We want the net spin moment per atom of Fe (bcc) to come to 2.31 μB, within 0.01 μB, by changing the thickness of a film with (110) faces. Calculations with optB88-vdW in SIESTA 5.4.2 show when it does. The structures themselves were relaxed with PBE, not with the method used for the values. The choice is limited to 4, 10, 16 and 22 Å, the only settings at which runs can be made.

A first run at 22 Å gives 2.28 μB. The first result, taken at an end of the range, was too low. That leaves settings on one side only, so we go on with 16 Å, which yields 2.31 μB. This meets the target within the tolerance, and the search ends.